The question is which of 10 crystals that contain strontium has a shear modulus of 26.6 GPa, within 4.0 GPa. The shear modulus is calculated for one candidate at a time with r2SCAN in VASP.

The following table lists the candidates together with their formation energy, taken from earlier calculations.

\begin{tabular}{lr}
\hline
candidate & formation energy (eV/atom) \\
\hline
SrWO3 (cubic perovskite) & -2.58 \\
SrHg2 (P6/mmm) & -0.56 \\
SrAgO2 (P4/mmm) & -1.70 \\
SrHfO3 (cubic perovskite) & -3.72 \\
Sr6SiGeO2 (P4/mmm) & -1.54 \\
BaSrPb4 (P2\_1/m) & -0.59 \\
SrTe (rock salt) & -2.04 \\
Sr2NbAlO6 (Fm-3m) & -3.35 \\
SrCu2S2 (I4/mmm) & -1.07 \\
SrAuO2 (P4/mmm) & -1.62 \\
\hline
\end{tabular}

The selection relies on a trend found earlier for crystals that contain strontium: a higher formation energy mostly accompanies a lower shear modulus.

For Sr2NbAlO6, the first candidate, the calculation gives 117.5 GPa.

Since the value is too high, the search moves to a higher formation energy and takes BaSrPb4 (−0.59 eV/atom), which yields 16.7 GPa.

A straight line through the two latest results reaches the target at a formation energy near −0.86 eV/atom. With −1.07 eV/atom, SrCu2S2 is the nearest remaining candidate and gives 26.8 GPa.

The crystal sought has thereby been found, after three runs in total.